This section records a search for the share of Ti replaced by Mo that brings the density of HfTiN2 (P-6m2) to 11.16 g/cm³, with a tolerance of 0.09 g/cm³. All runs use LDA in Quantum ESPRESSO 7.5. Calculations are available only at the following settings: 0, 33.3, 66.7 and 100 %.

Starting at 0 %, the result is 10.49 g/cm³. The first run was made at a setting at one end of the range, and its value was too low, so only settings on one side remain. The next run therefore uses 66.7 %, which gives 11.70 g/cm³. A straight line through the last two runs reaches the target at about 37 %. The nearest available setting is 33.3 %, which gives 11.11 g/cm³. This meets the target: at 33.3 % the value is 11.11 g/cm³.